We are given 10 crystals of space group I-4m2 and need one with a maximum zone-centre phonon frequency without LO shift of 445.18 cm⁻¹, to within 10.00 cm⁻¹. Candidates are calculated one by one using PET-OMat-S+D3(BJ) in UPET.

Here are the candidates together with their mean nearest-neighbour distance, taken from earlier calculations.

```
candidate  mean nearest-neighbour distance (Å)
ZnHg2Se3                                2.5714
ZrHfSe4                                 2.6405
Ga3As2N                                 2.2493
LaAlTe3                                 2.8410
CdHg4Te5                                2.8338
LaAlSe3                                 2.6332
LaAlS3                                  2.5082
Al2InAsP2                               2.4167
Al6GaP7                                 2.3596
GaIn2As2P                               2.5210
```

Here we rely on earlier results for crystals of space group I-4m2, in which a larger mean nearest-neighbour distance mostly goes together with a lower maximum zone-centre phonon frequency without LO shift.

To start, we take GaIn2As2P, which gives 312.02 cm⁻¹.

As the value falls short of the target, the next candidate should have a smaller mean nearest-neighbour distance. This is Ga3As2N, at 2.2493 Å, which gives 440.28 cm⁻¹.

This is the crystal we were looking for, so the search ends.